The task was to set the pressure so that ZrVN2 (R-3m) had a change in volume per atom of -1.1 %, within 0.1 %. Calculations with PBEsol in VASP 6.6.1 answered it. The answer had to come from runs at 2, 4, 6 and 8 GPa. Those were the only settings allowed.

A first run at 8 GPa came out at -2.6 %.

The first run sat at the edge of the available settings, and its value came out too low. That left one side to search. 4 GPa came next and gave -1.3 %.

The last step went the right way but not far enough. The next run was at 2 GPa. It gave -0.7 %.

Results for the neighbouring settings 2 GPa and 4 GPa bracketed the target of -1.1 %. Neither was close enough. The best was 4 GPa, with -1.3 %. A straight line between the two results hit the target at about 3.3 GPa. No setting was found.